# Screening crystals that contain arsenic for a chosen band gap

Task: among 13 crystals that contain arsenic, find one whose band gap is 2.068 eV, within 0.100 eV. Candidates are computed one after another. We use PBE0 in PySCF. The crystal structures were relaxed beforehand with PBEsol.

The table below lists the known mean atomic mass of each candidate.

| candidate | structure | mean atomic mass (u) |
|---|---|---|
| Al2GaAsP2 | P3m1 | 43 |
| ZnSnAsP | I2_12_12_1 | 72 |
| Al3AsP2 | P3m1 | 36 |
| SrCaAsCl | Pmmm | 60 |
| Al3InSb2As2 | P-4m2 | 74 |
| In2SbAs | P-4m2 | 107 |
| Al4AsP3 | P-4m2 | 34 |
| SrCaAsI | Pmm2 | 82 |
| Al4As3P | R3m | 45 |
| Al3InAs3P | Pm | 56 |
| AlIn2AsP2 | P3m1 | 66 |
| ZnSnAs2 | I-42d | 83 |
| In4Sb3As | P-43m | 112 |

Earlier results for crystals that contain arsenic show a pattern. Those with a higher mean atomic mass mostly have a smaller band gap. This guides the choice.

We start with Al3AsP2. The result is 2.767 eV. This is too high. So a crystal with a higher mean atomic mass comes next. That is Al3InAs3P, with a mean atomic mass of 56 u. It gives 2.469 eV. A straight line through the last two results puts the target at a mean atomic mass of about 83 u. Among those left, ZnSnAs2 comes nearest, at 83 u. It gives 1.248 eV. Draw a straight line through the last two points. It meets the target near a mean atomic mass of 65 u. AlIn2AsP2 is closest, at 66 u, and yields 2.067 eV. The result meets 2.068 eV. So this crystal is the answer.